Here we search 12 crystals of three elements for one with a formation energy of -0.771 eV/atom, accepting a deviation of 0.080 eV/atom. The calculations, made one candidate at a time, use PBEsol in VASP. We already know the mean atomic mass of all candidates. It is listed below.

| candidate | mean atomic mass (u) |
|---|---|
| MnAlCo2 (Pm-3m) | 49.9 |
| Lu2CdPd2 (P4/mbm) | 135.0 |
| Zr3Ti5Si8 (Pm) | 46.1 |
| MgZn3O4 (R3m) | 35.6 |
| AlW4S8 (F-43m) | 78.4 |
| Cd3PbSe4 (R3m) | 107.5 |
| Cd5HgS6 (Pm) | 79.6 |
| Pb3SeS2 (P-3m1) | 127.4 |
| Sn2P2O7 (P2_1/c) | 37.4 |
| Al3CoNi2 (P2/m) | 42.9 |
| LaVO4 (I4_1/amd) | 42.3 |
| Al2GeO4 (spinel) | 27.2 |

Among crystals of three elements, a higher mean atomic mass has mostly gone together with a higher formation energy in earlier results. This helps us decide which candidate to try next.

Our starting candidate is Cd3PbSe4, whose formation energy is found to be -0.472 eV/atom.

The result exceeds the target. Following the rule of thumb, we move to a lower mean atomic mass and calculate Cd5HgS6, whose mean atomic mass is 79.6 u. The result is -0.544 eV/atom.

We are above the target, so we look for a lower mean atomic mass. The choice falls on AlW4S8, with 78.4 u, which gives -0.796 eV/atom.

With this result we have found the crystal we were looking for, and no further candidates need to be examined.